**Screening crystals of space group Cmcm that contain hydrogen by mean nearest-neighbour distance**

We looked for a crystal among 9 crystals of space group Cmcm that contain hydrogen whose mean nearest-neighbour distance is 1.87 Å, within 0.02 Å, calculating one candidate at a time using PET-OMat-S in UPET. The mean atomic mass of every candidate is already known and is listed below.

\begin{tabular}{lr}
\hline
candidate & mean atomic mass (u) \\
\hline
MnHO2 & 21.99 \\
ZrSiH3 & 24.47 \\
NiHS2 & 30.96 \\
LiH2BrO & 20.97 \\
CoHS2 & 31.02 \\
TiHS2 & 28.25 \\
FeHS2 & 30.24 \\
NaH2ClO & 15.29 \\
ZrPbH3 & 60.29 \\
\hline
\end{tabular}

Among crystals of space group Cmcm that contain hydrogen, a higher mean atomic mass has mostly gone with a larger mean nearest-neighbour distance in earlier results, and the search uses this.

First in line is TiHS2. Its mean nearest-neighbour distance is 2.03 Å.

The result lies above the target. We therefore moved to a lower mean atomic mass and tried LiH2BrO (20.97 u), which gives 1.48 Å.

The last two results, joined by a straight line, suggest a mean atomic mass of about 26.13 u. The nearest candidate still available is ZrSiH3 at 24.47 u. It gives 1.87 Å.

So this is the crystal we were after, and no further candidates need checking.